Value of biaxial strain in the (001) plane giving a required mean nearest-neighbour distance for Mg2Co3Ni3C2 (P-4m2)

The mean nearest-neighbour distance of Mg2Co3Ni3C2 (P-4m2) is to reach 1.9684 Å, within 0.0030 Å, by choice of the biaxial strain in the (001) plane. Runs use LDA in VASP 6.6.1. The settings open to calculation are -3, -1.5, 0, +1.5 and +3 %, and no others.

A first run at +3 % yields 2.0249 Å. So far the result is too high, and because stretching a crystal usually moves its atoms apart, the search moves to +1.5 %: 2.0178 Å. The last step went the right way but not far enough. At 0 % the result is 2.0069 Å. The change was in the right direction but insufficient, so -3 % is next: 1.9684 Å. This meets the target within the tolerance. The search ends after four runs.